The question addressed here is what strain along [100] under uniaxial stress gives TiCoNiSi6 (I4mm) a volume per atom of 14.437 Å³, within 0.010 Å³. It is answered by a sequence of PBE calculations in CP2K 2026.2. Calculations are available only at the following settings: 0, +1.5, +3 and +4.5 %.

The search begins at 0 %, where the result is 14.248 Å³.
So far the result is too low. It is known that stretching a crystal usually gives it more volume. The search therefore moves to +3 %, which yields 14.434 Å³.
With 14.434 Å³ at +3 %, the target is reached. The search required two runs.